# Searching crystals that contain indium for a given shear modulus

Find which of 10 crystals that contain indium has a shear modulus within 4.0 GPa of 131.4 GPa. Each candidate is calculated in turn, using PET-OMAD-S in UPET. The following table lists the formation energy for each candidate, taken from earlier calculations.

\begin{tabular}{lrr}
\hline
candidate & structure & formation energy (eV/atom) \\
\hline
YSc3InN5 & I4mm & -1.5388 \\
GaInCu2S4 & I-42m & -0.5607 \\
AlInSe3 & R-3 & -0.6269 \\
Al3Ga2In2As7 & I-4m2 & -0.3185 \\
Y3Ga2InN6 & P3m1 & -0.8940 \\
Sc2InN3 & P-3m1 & -1.3196 \\
In2PdSi2 & P-3m1 & 0.0178 \\
Y2Al3In3N8 & Cmm2 & -0.8643 \\
LiInTe2 & I-42d & -0.5803 \\
ScAlInN3 & C2/m & -0.9864 \\
\hline
\end{tabular}

Among crystals that contain indium, a higher formation energy has mostly gone with a lower shear modulus in earlier results, and we use this to choose.

First, AlInSe3: 25.6 GPa.

The value is too low. Moving to a lower formation energy, YSc3InN5 (−1.5388 eV/atom) gives 129.6 GPa.

The target of 131.4 GPa is met by YSc3InN5 (129.6 GPa), after two runs.